For CaMg2Sb2 (P-3m1), the thickness of a film with (10-11) faces is sought at which the electron affinity equals 3.786 eV to within 0.010 eV. Each run uses rSCAN in VASP. The geometries were taken from an earlier relaxation with r2SCAN. Calculations are available only at 7.1, 10.6, 14.2 and 17.7 Å.

At 14.2 Å, the first run yields 4.013 eV. The value is above the target. Since a single run gives no direction, a second run follows at 10.6 Å, with 3.936 eV. This step was in the right direction but too short. Continuing to 7.1 Å gives 3.784 eV. With this result inside the tolerance, the search is complete after three runs.